## Dependence of the density of Al2Ga3SbAs4 (R3m) on the biaxial strain in the (0001) plane

For Al2Ga3SbAs4 (R3m), the biaxial strain in the (0001) plane is varied until the calculated density equals 4.743 g/cm³ within 0.009 g/cm³. All runs use LDA in CP2K. Calculations are available only at the settings 0, +0.8, +1.6 and +2.4 %.

At 0 %, the first calculation yields 4.865 g/cm³. It is established that stretching a crystal usually lowers its density. Since the value so far is too high, the search moved to +1.6 %, where the calculation gave 4.748 g/cm³. This meets the target of 4.743 g/cm³ within the tolerance, and the search concludes after two runs.